The question is which of 12 crystals of space group I4_1/amd has a minimum direct gap within 0.20 eV of 5.78 eV. HSE06 calculations in VASP 6.6.1 are done for one candidate at a time. The calculations used crystal structures relaxed with r2SCAN. For all candidates the mean atomic mass is known in advance. The values are:

| candidate | mean atomic mass (u) |
|---|---|
| ScAsO4 | 30.65 |
| Si2Sn | 58.29 |
| ScPO4 | 23.32 |
| YVS4 | 44.68 |
| LuInN2 | 79.45 |
| BaAu2O2 | 112.65 |
| SrCu2O2 | 49.34 |
| LiAlO2 | 16.48 |
| SnO2 | 50.24 |
| NbBO4 | 27.95 |
| NaBiTe2 | 121.79 |
| BaLi2O2 | 36.64 |

Earlier results for crystals of space group I4_1/amd show that those with a higher mean atomic mass mostly have a smaller minimum direct gap. This was used to guide the choice.

BaAu2O2 is calculated first. Its minimum direct gap is 2.69 eV. Since the value is too low, the next candidate should have a lower mean atomic mass. LuInN2 (79.45 u) is chosen and gives 2.24 eV. The value for LuInN2 is further from the target than expected from its mean atomic mass, which shows that mean atomic mass is not all that counts. Because the result is too low, ScAsO4 is calculated next, as its mean atomic mass of 30.65 u is lower. It gives 5.85 eV. This is the crystal being searched for, and the search ends after three runs.